For NaLiTe2 (P6_3/mmc), the volume per atom is to be brought to 28.072 Å³, within 0.070 Å³, by choice of biaxial strain in the (0001) plane. Each run is a calculation with PBE in SIESTA 5.4.2. Admissible settings: -1.5, -0.75, 0, +0.75 and +1.5 %. No intermediate values can be computed.

Starting at 0 % gives 28.783 Å³. With the value too high, the next setting is chosen on the side indicated by physics: stretching a crystal usually gives it more volume. This gives -0.75 %, with the result 28.433 Å³. Fitting a straight line to the last two runs gives roughly -1.52 %. The closest setting is -1.5 %, where the value is 28.089 Å³. The result lies within the tolerance, and the search stops here, after three runs.

The runs described above are listed below in the order in which they were made.

| strain (%) | volume per atom (Å³) |
|---|---|
| 0 | 28.783 |
| -0.75 | 28.433 |
| -1.5 | 28.089 |